# Finding a target minimum direct gap among crystals of space group R3

It is to be determined which of 12 crystals of space group R3 reaches a minimum direct gap of 3.2 eV, with a tolerance of 0.1 eV. The calculations are run one candidate at a time in VASP, with revTPSS. The crystal structures had been relaxed with PBEsol before these calculations. The table below gives the known mean atomic mass of every candidate.

| candidate | mean atomic mass (u) |
|---|---|
| Sc3GaO6 | 30 |
| Sc2AlInO6 | 33 |
| Li2BiAsO6 | 39 |
| Si3Ge3N8 | 30 |
| AlGa2InS6 | 47 |
| YSc2AlO6 | 30 |
| NaLiNb2O6 | 31 |
| Al2GaInS6 | 43 |
| Li2BiSbO6 | 44 |
| Li2BiPO6 | 35 |
| ScAl2InO6 | 31 |
| NaNb2AgO6 | 41 |

For crystals of space group R3, earlier results indicate that the minimum direct gap is mostly smaller when the mean atomic mass is higher. This trend was applied when selecting candidates. Li2BiAsO6 is calculated first, and its minimum direct gap comes out as 1.9 eV. With the result below the target, NaLiNb2O6 is calculated next, as its mean atomic mass of 31 u is lower. This yields 3.2 eV. The search is complete at this point. The crystal sought is this one, found after two runs.